Which of 11 crystals that contain scandium has an effective hole mass of 2.010 mₑ, within 0.070 mₑ? We calculate the effective hole mass for one candidate at a time with r2SCAN in VASP.

The following table summarises what earlier calculations tell us about the minimum direct gap of each candidate.

| candidate | minimum direct gap (eV) |
|---|---|
| ScAlO3 (C2/c) | 4.516 |
| ScNbSi2O8 (I-4m2) | 3.499 |
| Sc3AlN4 (P2_1/m) | 0.659 |
| Sc2BN3 (P-3m1) | 2.024 |
| YSc4N5 (I4/m) | 1.023 |
| Sc3Al2InN6 (C2) | 2.171 |
| ScGe4Bi3Te10 (Pm) | 0.526 |
| Y3Sc2InN6 (P3m1) | 1.414 |
| Sc3AlN4 (P-43m) | 2.900 |
| La2Sc2Ga2InN7 (Imm2) | 0.879 |
| Sc2GeS4 (I-4m2) | 1.366 |

For crystals that contain scandium, earlier results suggest that the effective hole mass is mostly larger where the minimum direct gap is larger. We let this guide the search.

We start with La2Sc2Ga2InN7, which gives 0.803 mₑ. Since this falls short, the next candidate should have a larger minimum direct gap. We take Sc3AlN4 (P-43m), with 2.900 eV, and get 1.961 mₑ. With this result inside the tolerance, the search has found its crystal after two runs.